We want the biaxial strain in the (0001) plane that brings the mean nearest-neighbour distance of Sc2GaInO6 (R3) to 2.046 Å, with a tolerance of 0.001 Å. To find it, we run calculations with PW91 in VASP at several settings. The available settings are limited to 0, +0.5, +1 and +1.5 %.

The first run, at 0 %, gives 2.041 Å. The value so far is too low. Since stretching a crystal usually moves its atoms apart, the next setting should be +1 %. It gives 2.052 Å. A linear estimate from the last two runs puts the target at roughly +0.45 %. The nearest setting we can use is +0.5 %, which gives 2.046 Å. That is close enough to the target of 2.046 Å, and we can stop.

Here is the complete list of runs, in the order in which they were done.

```json
[
  {"strain (%)": 0, "mean nearest-neighbour distance (Å)": 2.041},
  {"strain (%)": 1, "mean nearest-neighbour distance (Å)": 2.052},
  {"strain (%)": 0.5, "mean nearest-neighbour distance (Å)": 2.046}
]
```